# Searching among crystals that contain tantalum for a wanted Fermi velocity

In this part I wanted to find out which of 8 crystals that contain tantalum has a Fermi velocity of 5.367 ×10⁵ m/s, within 0.100 ×10⁵ m/s. I calculated the Fermi velocity for one candidate at a time with vdW-DF-cx in SIESTA 5.4.2.

I started from earlier calculations of the volume per atom, which I collected for all candidates in this table:

| candidate | volume per atom (Å³) |
|---|---|
| TaNbC2 (R-3m) | 11.09 |
| TaRhWMo (F-43m) | 15.70 |
| TiTaW2 (P4/mmm) | 16.19 |
| TaMo (CsCl type) | 16.45 |
| TaWN (P3m1) | 12.77 |
| TaN (rock salt) | 10.60 |
| TaNbC2 (P4/mmm) | 11.12 |
| TaWC (P3m1) | 13.03 |

For crystals that contain tantalum, earlier results suggest that the Fermi velocity is mostly lower when the volume per atom is larger. I used this rule to pick candidates.

I started with TaN, which gave 9.811 ×10⁵ m/s. To bring the result down, I went to TaRhWMo, which has a larger volume per atom (15.70 Å³). Its result was 3.105 ×10⁵ m/s. Because the result was too low, I looked for a smaller volume per atom and chose TaWC at 13.03 Å³. I got 6.712 ×10⁵ m/s. In the end, the search gave no crystal in the range I needed. My results and the search rule placed the wanted volume per atom between 13.03 Å³ and 15.70 Å³, and none of the candidates still open to me has a value there. The nearest result I obtained belongs to TaWC, with 6.712 ×10⁵ m/s.